**Finding a target formation energy within crystals that contain magnesium**

Among 10 crystals that contain magnesium, I search for a formation energy of -1.3651 eV/atom within 0.0600 eV/atom, using PBE+D3(BJ) in VASP 6.6.1 for one candidate after another.

The table gives the volume per atom of each candidate, taken from earlier calculations.

| candidate | volume per atom (Å³) |
|---|---|
| CaMgBr2Cl2 (Cm) | 27.0 |
| Mg3ZnO4 (P4mm) | 14.5 |
| LiMgSb (P4/nmm) | 20.5 |
| Mg2ZnCdO4 (P4/mmm) | 10.8 |
| Mg2PbI3Br3 (Pm) | 32.7 |
| MgPbF6 (P4/mmm) | 18.3 |
| MgTiO3 (P4mm) | 12.5 |
| MgSiO3 (C2/c) | 10.8 |
| Mg2ZnCl6 (C2/m) | 21.8 |
| MgSn7O8 (I4mm) | 17.4 |

Earlier results for crystals that contain magnesium show that those with a larger volume per atom mostly have a higher formation energy. I used this to choose among the candidates. I start with MgSn7O8, whose formation energy comes out at -1.4895 eV/atom. The result is too low. I move to a larger volume per atom and try MgPbF6 (18.3 Å³), which gives -2.3045 eV/atom. Contrary to the rule of thumb, MgPbF6 took the value further from the target. The volume per atom clearly does not decide everything, and I go on. Since the value is below the target, I choose CaMgBr2Cl2, whose volume per atom is larger at 27.0 Å³. Its result is -2.1170 eV/atom. Since the value is below the target, I choose Mg2PbI3Br3, whose volume per atom is larger at 32.7 Å³. Its result is -1.3396 eV/atom. With this result, the search is complete. This is the crystal I was after.